The goal is a mean nearest-neighbour distance of 2.4812 Å for Cr3Si (Pm-3n), with a tolerance of 0.0100 Å. We vary the share of Cr replaced by Mo and calculate each case with PBE in VASP. Not every setting can be computed. The runs are limited to 0, 33.3, 50, 83.3 and 100 %.

We start at 0 %. The result is 2.3219 Å. The opening run, at one extreme of the settings, fell short of the target. Because of this, only settings on one side are left. We try 33.3 % next and obtain 2.3792 Å. A straight line through the last two runs reaches the target at about 93 %. The nearest available setting is 100 %, which gives 2.5272 Å. A linear estimate from the last two runs puts the target at about 79 %. The closest setting we can use is 83.3 %, and it gives 2.4793 Å. The result lies within the tolerance, so no further runs are needed.